For MgCdTe2 (P3m1) we seek the biaxial strain in the (0001) plane that brings its volume per atom to 34.8 Å³, allowing a tolerance of 0.1 Å³. The calculations are run with PET-MAD-S 1.6 in UPET. We are restricted to the settings -1.5, -0.75, 0, +0.75 and +1.5 %, since runs are possible at these and at no others.

A first calculation at 0 % yields 34.5 Å³.

As the current value is too low and stretching a crystal usually gives it more volume, the search moves to +0.75 %. This gives 34.8 Å³.

This meets the target of 34.8 Å³ within the tolerance, and the search ends after two runs.